Finding the pressure that gives InCuAg2Au (R3m) a target lattice parameter a

This search asks at which pressure the lattice parameter a of InCuAg2Au (R3m) reaches 2.941 Å, within 0.003 Å. PBEsol calculations in VASP answer it. A run is possible at 0, 2, 4 and 6 GPa, and at no setting in between or beyond.

The first run, at 6 GPa, gives 2.906 Å.

Because the value is too low and pressure usually shortens the lattice parameters, the search chooses 2 GPa next. That run returns 2.942 Å.

This lies within the tolerance, so the search stops.

By interpolation, the value would be exactly 2.941 Å at about 2.11 GPa.